The share of Ga replaced by Al that gives Ga3In3As4P2 (C222) a chosen bulk modulus

The target is a bulk modulus of 66.0 GPa for Ga3In3As4P2 (C222), within 0.4 GPa. The setting to vary is share of Ga replaced by Al. Each run uses MACE-MPA-0 in MACE. The settings at which a calculation may be performed are restricted to 0, 33.3, 66.7 and 100 %.

The search begins at 33.3 %. There the value is 63.0 GPa. The result falls short of the target. A second run is needed to find the direction. At 66.7 % the value is 66.0 GPa. The run at 66.7 % gives 66.0 GPa. This meets the target of 66.0 GPa. The search took two runs.